The search varies the pressure until the lattice parameter a of Ga5AsP4 (R3m) matches 3.876 Å within 0.001 Å, using MACE-MPA-0+D3(BJ) in MACE 0.3.16. Only the settings 0, 0.5, 1 and 2 GPa are available for this search.

The search begins at 0 GPa, which yields 3.884 Å. So far the result is too high, and pressure usually shortens the lattice parameters. The next run therefore uses 0.5 GPa and yields 3.876 Å. This lies within the tolerance, so the search stops here.